A search among crystals that contain indium for a crystal with a given Drude plasma energy

This search looks among 12 crystals that contain indium for one whose Drude plasma energy is 6.4 eV within 0.2 eV, calculating candidates one by one with PBEsol in VASP. Values of the Fermi velocity from earlier calculations are available for all candidates and appear in the table that follows.

| candidate | structure | mean Fermi velocity (×10⁵ m/s) |
|---|---|---|
| LiInAg2 | Heusler | 12.6 |
| InCu2Au | P4/mmm | 11.4 |
| In2CuAg | P3m1 | 9.1 |
| InCu2Sn | P-6m2 | 10.9 |
| InCuAu | half-Heusler | 11.0 |
| Ti2In | I4/mmm | 2.6 |
| Hf2InC | R3m | 6.2 |
| LiIn2Pd | Heusler | 10.5 |
| InAu2Pd | P3m1 | 7.5 |
| Li2InAu | F-43m | 10.6 |
| InBi | P4/nmm | 6.7 |
| Al3In | I4/mmm | 14.1 |

The choice of candidates was guided by earlier results for crystals that contain indium, in which a higher Fermi velocity mostly came with a higher Drude plasma energy. For the first candidate, In2CuAg, the calculation gives 8.1 eV. The result is above the target, so InBi, with a lower Fermi velocity of 6.7 ×10⁵ m/s, is calculated next and gives 4.0 eV. The straight line through the last two points reaches the target at a Fermi velocity near 8.1 ×10⁵ m/s, and InAu2Pd, whose Fermi velocity of 7.5 ×10⁵ m/s is closest among those left, yields 6.3 eV. This crystal therefore meets the target of 6.4 eV, which completes the search after three runs.